We search among 12 crystals of space group P-6m2 for one whose volume per atom equals 15.478 Å³ to within 0.700 Å³. Each candidate is calculated in turn, using optB88-vdW in SIESTA 5.4.2.

The following table gives the known mean atomic mass of each candidate.

| candidate | mean atomic mass (u) |
|---|---|
| ZnSnN2 | 53.03 |
| TaWN2 | 98.20 |
| Ga2BiI | 118.83 |
| Ni2SnBi | 111.27 |
| Sc2NiSnO6 | 36.33 |
| VMoSe4 | 77.13 |
| BaAgAs | 106.71 |
| Mn2TeSe | 79.11 |
| BeSiP2 | 24.76 |
| Ga2NiSnO6 | 41.28 |
| BaAlSi | 64.13 |
| MoPI | 84.61 |

Earlier results for crystals of space group P-6m2 show that those with a higher mean atomic mass mostly have a larger volume per atom as well. This trend guides the choice of which candidate to try next.

1. For the first candidate, BaAgAs, the volume per atom is found to be 28.149 Å³.
2. Being above the target, the result points toward a lower mean atomic mass, so we calculate ZnSnN2 (53.03 u) and find 15.643 Å³.

Because this result meets the target of 15.478 Å³ within the tolerance, this crystal is the one the search was after.